# Search over pressure for a target lattice parameter c in Al8Sb4AsP3 (R3m)

The question was at which pressure the lattice parameter c of Al8Sb4AsP3 (R3m) reaches 19.94 Å, within 0.02 Å. We answered it with PBEsol calculations in VASP 6.6.1. Runs were only possible at 0, 1.5, 3 and 4.5 GPa.

Starting at 0 GPa, we obtained 20.32 Å. Because pressure usually shortens the lattice parameters and the last result was too high, the next setting followed directly: 3 GPa. Its run gave 20.05 Å.

The last two runs, joined by a straight line, pointed to about 4.2 GPa. The next run was at 4.5 GPa, the nearest available setting, and gave 19.93 Å. This was within the tolerance, so the search ended after three runs.